At what pressure does Ca2ZrSnO6 (P4/mmm) attain a density of 4.85 g/cm³, to within 0.01 g/cm³? Calculations with PBE in VASP 6.6.1 are used to answer this. Calculations are available only at the following settings: 0, 2.5, 5, 7.5 and 10 GPa.

The search begins at 0 GPa, where the result is 4.64 g/cm³. The result up to this point is too low. Given that pressure raises the density, the setting 5 GPa is examined next. It gives 4.78 g/cm³. According to a linear estimate based on the last two runs, the target should be met at about 7.5 GPa. At 7.5 GPa, the nearest setting that can be used, the result is 4.85 g/cm³. The target of 4.85 g/cm³ is thereby met within the tolerance, and the search stops here.